# W5Mo2 (Fmmm): finding the strain along [010] under uniaxial stress for a given density

Search for the strain along [010] under uniaxial stress that brings the density of W5Mo2 (Fmmm) to 16.82 g/cm³, within 0.01 g/cm³. The values are calculated with PBEsol in the unnamed code. The calculations can be done at 0, +1.2, +2.4 and +3.6 % and at no other setting.

Start at +2.4 %. Result: 16.74 g/cm³. Because stretching a crystal usually lowers its density and the current value is too low, the next setting to try is 0 %. This yields 16.91 g/cm³. A straight line through the last two runs reaches the target at about +1.3 %. The nearest available setting is +1.2 %. It gives 16.83 g/cm³. The target was 16.82 g/cm³. This result is within the tolerance, so the search ends.